For InP (zinc blende), the shear strain between [001] and [110] is varied until the mean nearest-neighbour distance reaches 2.527 Å within 0.001 Å. All runs use Vashishta in LAMMPS. The workflow accepts 0, +2.25, +4.5 and +6.75 % as settings and no others.

A first calculation at +2.25 % gives 2.534 Å. The result lies above the target. To find the direction, a second run at +6.75 % is needed, and it gives 2.522 Å. A straight line through the last two runs reaches the target at about +4.9 %. The nearest available setting is +4.5 %, which gives 2.527 Å. The target of 2.527 Å is met within the tolerance after three runs.

All runs from the steps above are collected in the following table in chronological order.

```
strain (%)  mean nearest-neighbour distance (Å)
2.25                                      2.534
6.75                                      2.522
4.5                                       2.527
```